Target: an effective electron mass of 0.25 mₑ, within 0.01 mₑ. Candidates: 12 crystals of space group P4mm. Each is calculated in turn with PBE in GPAW. The crystal structures were relaxed beforehand with PBEsol. Earlier calculations give the band gap of each candidate:

| candidate | band gap (eV) |
|---|---|
| Cs2Sn2Br3Cl3 | 0.8 |
| Cs2Ge2Br3Cl3 | 0.5 |
| ZrSnPb2O6 | 2.3 |
| Sr2TiPbO6 | 0.9 |
| WTeO6 | 0.5 |
| Ca2ZrTiO6 | 3.1 |
| TiGe2SnO6 | 1.2 |
| PbZrO3 | 2.2 |
| ZrHfPb2O6 | 2.2 |
| Sr2ZrPbO6 | 1.0 |
| Mg2ZrTiO6 | 3.0 |
| HfPbO3 | 2.2 |

For crystals of space group P4mm, earlier results link a larger band gap to a larger effective electron mass in most cases, which helps pick the next candidate.

Starting with ZrHfPb2O6 gives 0.32 mₑ.

Above the target. TiGe2SnO6 has a smaller band gap, 1.2 eV, and gives 0.48 mₑ.

TiGe2SnO6 goes against the rule of thumb: its result lies further from the target. The band gap alone does not decide. The search goes on. Since the value is too high, WTeO6 is tried next for its smaller band gap of 0.5 eV. It gives 0.25 mₑ.

The search ends at WTeO6: 0.25 mₑ, after three runs.